Here the search is over 11 crystals of four elements for a longitudinal speed of sound of 5.564 km/s, allowing 0.100 km/s. The calculations are done one at a time with PET-MAD-S 1.6 in UPET 0.3.1. The mean nearest-neighbour distance values below come from earlier calculations, one for each candidate.

```
candidate           mean nearest-neighbour distance (Å)
Hf3Ti2MoN6 (P-62m)                                 2.18
In4AsP2N (P-42m)                                   2.37
HfTi2MoN4 (Pmm2)                                   2.15
SrAu2SiS4 (I222)                                   2.31
Zr2HfMoF12 (R-3m)                                  2.03
AlInSbN (R3m)                                      2.15
ZnHgSeS (R3m)                                      2.42
ZnHg3Se2S2 (Pm)                                    2.48
LiScNCl (R3m)                                      2.29
InCuSeS (P-4)                                      2.39
Ba2Zr2N3F3 (P4mm)                                  2.24
```

Among crystals of four elements, the earlier results show a trend: a larger mean nearest-neighbour distance mostly comes with a lower longitudinal speed of sound. This tells us where to look.

First up is AlInSbN, and its longitudinal speed of sound is 4.395 km/s. That is too low, so the next candidate should have a smaller mean nearest-neighbour distance: Zr2HfMoF12, with 2.03 Å. It gives 5.626 km/s. With this result the crystal counts as a match for 5.564 km/s, and no further candidates need to be checked.